## Finding the biaxial strain in the (0001) plane that gives CrB2 (P6/mmm) a chosen maximum atomic spin moment

Task: find the biaxial strain in the (0001) plane that gives CrB2 (P6/mmm) a maximum atomic spin moment of 0.726 μB, within 0.020 μB. The answer comes from vdW-DF-cx calculations done in SIESTA 5.4.2. Before these calculations, the structures had been relaxed with PBEsol. The available settings are -1.5, 0, +1.5 and +3 %, and no others can be run.

The search starts at 0 %. The result is 0.626 μB. The value lies below the target. Since the direction is not yet known, a second run follows at +3 %. It gives 0.286 μB. A straight line through the last two points crosses the target at about -0.9 %. Of the available settings, -1.5 % is nearest. It gives 0.735 μB. This result is close enough to the target, so no further run is needed.